For GaAs (zinc blende), we searched for the biaxial strain in the (001) plane that brings the band gap to 1.03 eV, allowing a deviation of 0.01 eV, using HSE06 as implemented in VASP. The geometries used throughout were relaxed beforehand with PBE, a different method from the one used for the properties. Runs are available at -1.5, -0.75, 0 and +0.75 % and at no other settings.

Our first calculation was done at −1.5 %. It yields 1.12 eV. Because the first run was already at a limit of the range and came out too high, the remaining choices all fall on one side. 0 % was next in line and produced 1.03 eV. The result falls within the tolerance, so this setting is the one we keep.